Using VASP 6.6.1 and r2SCAN, we look for the biaxial strain in the (0001) plane at which the calculated band gap of MgCdSn2O6 (R3) equals 2.42 eV, allowing a deviation of 0.01 eV. The structures entering these calculations come from an earlier relaxation with PBEsol. Keep in mind that runs are available only at -1, -0.5, 0, +0.5 and +1 %, so the answer has to be one of these values.

The first calculation, at 0 %, yields 2.36 eV.

The result falls short of the target. To find out which way to move, we need a second run, at -0.5 %, and this one gives 2.42 eV.

This meets the target of 2.42 eV within the tolerance, and the search is complete.